The question was which of 11 crystals of space group I4/m had a minimum direct gap of 4.258 eV, within 0.100 eV. We calculated the minimum direct gap one candidate at a time, with PBEsol in the unnamed code.

Earlier calculations had already given us the mean nearest-neighbour distance of all the candidates. They are listed here.

| candidate | mean nearest-neighbour distance (Å) |
|---|---|
| LaTaPb2O6 | 2.15 |
| Sr2TiPbO6 | 2.10 |
| ZrO2 | 1.99 |
| Sr2TiSnO6 | 2.09 |
| Sr2GaSbO6 | 2.10 |
| Sc4InN5 | 2.19 |
| TaPb2BiO6 | 2.14 |
| Sr2ZrTiO6 | 2.10 |
| Ba4CdO5 | 2.53 |
| HfO2 | 1.98 |
| Sr2ZrHfO6 | 2.18 |

The choice was guided by earlier results for crystals of space group I4/m, where those with a larger mean nearest-neighbour distance mostly had a smaller minimum direct gap.

Our first calculation was for LaTaPb2O6 and gave a minimum direct gap of 1.814 eV. To bring the value up, the next pick had a smaller mean nearest-neighbour distance. It was HfO2, whose mean nearest-neighbour distance was 1.98 Å, and the result was 4.421 eV. We drew a straight line through the last two points, which hit the target at a mean nearest-neighbour distance of about 1.99 Å. The closest remaining candidate was ZrO2 (1.99 Å), and it came out at 4.256 eV. So this was the crystal we had been looking for.